# A target minimum direct gap among sheets that contain boron

Which of these 11 sheets that contain boron has a minimum direct gap of 2.7 eV, within 0.1 eV? We find out by calculating one candidate after another with rev-vdW-DF2 in VASP.

From earlier calculations, the mean nearest-neighbour distance of each candidate is already known:

\begin{tabular}{lrr}
\hline
candidate & form & mean nearest-neighbour distance (Å) \\
\hline
InB2N3 & 2 layers & 1.57 \\
B3P2N & 2 layers & 1.59 \\
B2SeC & 2 layers & 1.74 \\
BN & parallel, N over N & 1.45 \\
AlBCO & 2 layers & 1.71 \\
AlB5N6 & 2 layers & 1.49 \\
BSb & parallel, Sb over B & 2.23 \\
B2AsN & 2 layers & 1.60 \\
BP & turned 180°, B over B & 1.85 \\
B2O3 & 4 layers & 1.37 \\
BAs & 4 layers & 1.96 \\
\hline
\end{tabular}

For sheets that contain boron, earlier results point one way: a larger mean nearest-neighbour distance mostly comes with a smaller minimum direct gap. The choice of candidate follows this.

First candidate: BP. Its minimum direct gap comes out at 0.4 eV.

The result is below the target, so we move to a smaller mean nearest-neighbour distance. BN has 1.45 Å and gives 4.1 eV.

A straight line through the last two results puts the target at a mean nearest-neighbour distance of about 1.60 Å. Of the candidates left, B2AsN comes nearest, at 1.60 Å, and gives 1.4 eV.

Below target. Next is AlB5N6, with a smaller mean nearest-neighbour distance of 1.49 Å. Result: 2.7 eV.

That settles it. This crystal is the one looked for.